At which biaxial strain in the (001) plane does PrLuSn6 (P4/mmm) have a density of 8.15 g/cm³? A deviation of up to 0.01 g/cm³ is accepted. The search uses PBE calculations run in VASP 6.6.1. The set of accessible settings is limited to -0.8, 0, +0.8 and +1.6 %.

The first run is made at +1.6 %. It gives 8.01 g/cm³. The current value is too low. It is known that stretching a crystal usually lowers its density. The next setting is chosen on that basis. The run uses 0 %. It gives 8.11 g/cm³.

By a straight line through the last two points, the target lies near -0.64 %. -0.8 % is the nearest setting available. It yields 8.15 g/cm³. The condition is fulfilled. No further runs are needed.